The task: find, among 8 crystals that contain silicon, a crystal whose formation energy is −2.78 eV/atom within 0.09 eV/atom. We run SevenNet-l3i5 in SevenNet, one candidate at a time.

Earlier calculations provide the mean nearest-neighbour distance for every candidate, listed in the following table.

```
candidate         structure  mean nearest-neighbour distance (Å)
Ti3Si4Ge2              C222                               2.5495
Mg4SiGeO8              P3m1                               1.8226
CoWSi          half-Heusler                               2.4061
Co3NiSi4                 R3                               2.3226
Ta2NbCo3SiGe2          Amm2                               2.4554
SiO2                 Pna2_1                               1.6245
Si2Ge4SnPb               Pm                               2.4980
CoPtSi2Ge2             R-3m                               2.3758
```

The choice follows a trend seen for crystals that contain silicon. Earlier results show that a larger mean nearest-neighbour distance mostly comes with a higher formation energy.

First up is Co3NiSi4, which gives −0.60 eV/atom. Too high, which points to a smaller mean nearest-neighbour distance. SiO2, at 1.6245 Å, gives −2.80 eV/atom. This is the crystal we were after, found after two runs.